This entry searches 12 crystals that contain magnesium for one with a formation energy of -0.6322 eV/atom, within 0.0900 eV/atom. Each candidate is calculated in turn with PBEsol in GPAW 26.7.0. Each candidate's mean atomic mass is already available, as listed here.

| candidate | mean atomic mass (u) |
|---|---|
| MgZnTe2 (P6_3mc) | 86.2 |
| MgZnCd4O6 (C2) | 52.9 |
| MgZnCo4O8 (F-43m) | 32.4 |
| LiMgAs (half-Heusler) | 35.4 |
| Mg2HfTiO6 (Pmm2) | 37.1 |
| Mg3Pb2As2O2 (I4/mmm) | 74.4 |
| Mg3Zn2CdO6 (P1) | 34.3 |
| MgZnSnSe4 (Aem2) | 74.9 |
| Mg4IBr7 (Cm) | 65.3 |
| Mg2Zn2SiGeO8 (Imm2) | 29.1 |
| MgCdAgSn (F-43m) | 90.8 |
| MgZrAl2O6 (P4/mmm) | 26.5 |

For crystals that contain magnesium, earlier results point to a simple pattern: the mean atomic mass and the formation energy tend to rise together. A higher mean atomic mass mostly means a higher formation energy, and the choice follows from that.

The first candidate is MgZnCo4O8, and its formation energy comes out as -1.4207 eV/atom. To bring the value up, a crystal with a higher mean atomic mass is needed. Mg4IBr7, with a mean atomic mass of 65.3 u, gives -1.5549 eV/atom. Against the rule of thumb, Mg4IBr7 ends up further from the target. Clearly the mean atomic mass is not the only thing that matters here, so the search continues. Since the result is below the target, a crystal with a higher mean atomic mass comes next. MgCdAgSn, at 90.8 u, gives 0.0066 eV/atom. A linear estimate based on the last two results gives a mean atomic mass of about 80.4 u. Since MgZnSnSe4 is nearest among those left, at 74.9 u, it is calculated next and gives -0.6466 eV/atom. This crystal is within the tolerance, and the search is complete.